The aim here is to find the biaxial strain in the (0001) plane for which Al6Sb3As2P (P3m1) has a mean nearest-neighbour distance of 2.5171 Å, within 0.0008 Å, using PBEsol calculations in VASP. Runs are limited to 0, +0.75, +1.5 and +2.25 %, and no intermediate settings are available.

The first run, at 0 %, gives 2.5120 Å. Physically, stretching a crystal usually moves its atoms apart. As the value so far is too low, the next run was made with +1.5 %, which yields 2.5228 Å. The last two results define a straight line that meets the target at about +0.71 %. At +0.75 %, the nearest setting available, the value is 2.5174 Å. The deviation from the target is now within the tolerance. In all, three runs were made.